Search over biaxial strain in the (010) plane for a target mean nearest-neighbour distance of Ca3MnO4 (C2/m)

Calculations (PET-OMat-S+D3(BJ), UPET) are used to find at which biaxial strain in the (010) plane the mean nearest-neighbour distance of Ca3MnO4 (C2/m) equals 2.3328 Å, to within 0.0006 Å. Runs are possible only at the following settings: -0.5, 0, +0.5 and +1 %.

Run 1, at 0 %: 2.3268 Å.

Because stretching a crystal usually moves its atoms apart, and the value obtained so far is too low, the search was moved to +1 %. This run gave 2.3341 Å.

The target lies between the results at 0 % and +1 %, so +0.5 % is taken next. It gives 2.3326 Å.

The result lies within the tolerance of the target, so the search was ended after three runs.